## Finding the biaxial strain in the (0001) plane that gives B2SbAs (P3m1) a target density

This work finds, by PBEsol calculations with VASP, the biaxial strain in the (0001) plane for which the density of B2SbAs (P3m1) equals 5.843 g/cm³ to within 0.010 g/cm³. The accessible settings are limited to -2.4, -1.6, -0.8 and 0 %.

A first calculation at 0 % returns 5.753 g/cm³.
The value so far is too low. Since stretching a crystal usually lowers its density, the next run uses −1.6 % and gives 5.923 g/cm³.
Following a straight line through the latest pair of runs points to roughly −0.85 %. The calculation at −0.8 % returns 5.837 g/cm³.
This value is within the tolerance, and the search stops here after three runs.